# Tuning the volume per atom of MgZn4O5 (C2/m) by strain along [001] under uniaxial stress

Using rigid-ion Morse in LAMMPS, we search for the strain along [001] under uniaxial stress at which MgZn4O5 (C2/m) has a volume per atom of 9.23 Å³, to within 0.01 Å³. Calculations are available only at 0, +0.75, +1.5 and +2.25 %.

The first run, at 0 %, gives 9.15 Å³. The value so far is too low. Since stretching a crystal usually gives it more volume, the next run used +1.5 %, which gave 9.22 Å³. This meets the target: at +1.5 %, the value is 9.22 Å³.